This part of the data set looks for a crystal among 11 crystals that contain germanium whose minimum direct gap is 3.0 eV, to within 0.1 eV. Candidates are calculated one after the other with PBE in GPAW. The crystal structures used here had already been relaxed with PBEsol before these calculations were run.

Before any calculation of the target property, the mean atomic mass of every candidate was already available, as listed below.

```
candidate	structure	mean atomic mass (u)
Si10Ge5Sn	P1	48
Zn4Si2GeSnN8	P1	39
Zr2GeSnO8	Pmm2	42
CdGePbSe4	I-4	101
Si3Ge3N8	C2	30
Zr3Ge3N8	Imm2	43
SiGeO4	P2_1/c	27
Ti2GeO6	C2	29
Rb2Ge2Br3Cl3	P-4m2	66
Ge5SnTe6	Pm	104
Si7Ge3	Imm2	41
```

Earlier results for crystals that contain germanium show that those with a higher mean atomic mass mostly have a smaller minimum direct gap, and this guided the choice of candidates.

A first calculation, for Ge5SnTe6, returns 0.3 eV. Being below the target, this calls for a lower mean atomic mass. The next candidate is therefore Zr3Ge3N8, whose mean atomic mass of 43 u leads to 1.2 eV. That result is too low, so the next candidate is a crystal with a lower mean atomic mass: SiGeO4, whose mean atomic mass is 27 u. It gives 3.0 eV. This crystal is the one that was looked for, and the search stopped here.